Thickness of a film with (110) faces as a control on the surface energy of GaSb (zinc blende)

At which thickness of a film with (110) faces would the surface energy of GaSb (zinc blende) come to 0.552 J/m², within 0.005 J/m²? We answered this with LDA runs in the unnamed code. The search was limited to the settings for which runs were possible, namely 4.3, 8.6, 12.8 and 17.1 Å.

A first run at 17.1 Å gave 0.649 J/m².

Because the first run, at an extreme setting, already gave a value that was too high, the search could only move in one direction. 12.8 Å came next and gave 0.648 J/m².

The previous step fell short, so 4.3 Å, further along, came next. It gave 0.549 J/m².

This met the target of 0.552 J/m² within the tolerance after three runs in total.